This entry searches 14 crystals of space group P4/nmm for one whose bulk modulus is 90.8 GPa to within 5.0 GPa. Candidates are calculated one after another with r2SCAN, using the unnamed plane-wave code.

Earlier calculations give the mean nearest-neighbour distance of each candidate, as listed in the table below.

```
candidate	mean nearest-neighbour distance (Å)
BaIn2	3.262
LiMgSb	2.818
NaLiTe	2.917
LaZnSbSe	2.851
BaSrHfSnO6	2.222
NaMgP	2.693
LaSnO	2.625
ZrVN	2.113
NiSiGe	2.377
LaAuSb2	3.034
RuSiGe	2.419
ZrIrP2	2.556
ThPTe	3.046
ThInTe	3.166
```

Within crystals of space group P4/nmm, previous results suggest that a larger mean nearest-neighbour distance usually comes with a lower bulk modulus, so the mean nearest-neighbour distance serves as a guide.

First to be calculated is BaIn2, which comes out at 30.7 GPa. Since the result lies below the target, the next candidate should have a smaller mean nearest-neighbour distance. The crystal LaZnSbSe, with 2.851 Å, gives 40.5 GPa. As the result is too low, the search moves to a smaller mean nearest-neighbour distance and takes ZrIrP2 (2.556 Å), which comes out at 168.1 GPa. A linear estimate through the previous two points places the target at a mean nearest-neighbour distance near 2.735 Å. Of the untried candidates, NaMgP with 2.693 Å lies closest and comes out at 40.7 GPa. By a linear estimate from the last two results, the target corresponds to a mean nearest-neighbour distance near 2.639 Å. The closest remaining candidate is LaSnO (2.625 Å), which yields 66.0 GPa. The search ends here without a match. Taken together, the results so far and the rule that guided the search place the mean nearest-neighbour distance of the wanted crystal between 2.556 Å and 2.625 Å, yet none of the untried candidates falls in that range. The closest value found was that of LaSnO, at 66.0 GPa.